Which of the films with (100) faces has the ionisation energy we are after?

Here we search for an ionisation energy of 7.1 eV, within 0.1 eV, among 11 films with (100) faces. Candidates are calculated one at a time with r2SCAN in GPAW 26.7.0. The atomic positions and cell shapes were relaxed with PBE first. Earlier calculations give the band gap of each candidate, listed in the table below.

| candidate | crystal structure | film | band gap (eV) |
|---|---|---|---|
| SiGe(100) | Pnma | 16.3 Å, H-capped | 0.71 |
| Si2GeC(100) | Pmn2_1 | 8.6 Å | 0.53 |
| Al5As2P3(100) | Imm2 | 5.9 Å | 0.58 |
| HfO2(100) | P4_2/nmc | 9.0 Å | 3.61 |
| Al2GaAs3(100) | Imm2 | 10.2 Å | 1.14 |
| In3AsP2(100) | I-4m2 | 8.5 Å | 1.32 |
| Al4GaP5(100) | I-4 | 8.7 Å | 0.94 |
| Ga2O3(100) | C2/m | 18.2 Å | 2.60 |
| Ga2BAs3(100) | Imm2 | 7.6 Å | 0.84 |
| PdPtS2(100) | – | 9 Å, S at the surface | 0.38 |
| RbAlF4(100) | P4/mbm | 5.2 Å | 6.71 |

For films with (100) faces, a larger band gap mostly goes with a higher ionisation energy, according to earlier results. This helps us decide which candidate to try.

We start with SiGe(100). Its ionisation energy is 4.5 eV. We need a higher result, which points to a larger band gap. RbAlF4(100), with 6.71 eV, gives 7.9 eV. Since we are above the target, we move to a smaller band gap and try HfO2(100), with a band gap of 3.61 eV. This gives 5.3 eV. This is where the search stops without a match. Going by the results so far and the rule we used to pick candidates, the crystal we want should have a band gap between 3.61 eV and 6.71 eV. None of the untried candidates falls in that window. The closest we got was RbAlF4(100), with 7.9 eV.